Using GPAW 26.7.0 with PBEsol, I determine which of 15 crystals of space group I-4 has an elastic constant C33 of 146 GPa, to within 5 GPa, by calculating one candidate after another. From earlier calculations I already have the volume per atom for every candidate:

| candidate | volume per atom (Å³) |
|---|---|
| Si9Ge | 20.38 |
| Ga4SeC2S | 16.70 |
| AlIn4SbP4 | 25.66 |
| GaAsS4 | 23.33 |
| Zn2GeSnP4 | 21.01 |
| In4SeC2S | 20.97 |
| AlGaCdTe4 | 31.49 |
| ZnAgPS4 | 21.37 |
| ZnGaInTe4 | 30.93 |
| Hf2SiGeO8 | 10.04 |
| Al4GaAs5 | 22.98 |
| BBiO4 | 13.66 |
| MgHgPb2As4 | 29.30 |
| AlGaCdS4 | 22.21 |
| YPS4 | 21.99 |

For crystals of space group I-4, earlier results show the volume per atom and the elastic constant C33 mostly moving in opposite directions: a larger volume per atom, a lower elastic constant C33. I choose the candidates with this in mind. The first candidate is In4SeC2S, which gives 110 GPa. Too low. The next candidate has a smaller volume per atom: Ga4SeC2S (16.70 Å³). The result is 161 GPa. I estimate with a straight line through the last two results that the target lies at a volume per atom of about 17.96 Å³. The nearest remaining candidate, Si9Ge (20.38 Å³), gives 153 GPa. After three runs I end the search here. By the results so far and the rule I followed, the volume per atom of the wanted crystal should lie between 20.38 Å³ and 20.97 Å³. None of the remaining candidates has a value in that range. The nearest I came was 153 GPa, for Si9Ge.